The question is at which pressure the density of Zn5CdO6 (P3m1) reaches 6.117 g/cm³, within 0.030 g/cm³. I answered it with WC calculations in SIESTA. The setup allows runs at 0, 4, 8, 12 and 16 GPa and at no other settings.

Run one, at 0 GPa: 5.951 g/cm³. The value so far is too low. Since pressure raises the density, the next run was 4 GPa, which gave 6.109 g/cm³. This lies within the tolerance of the target, which ends the search.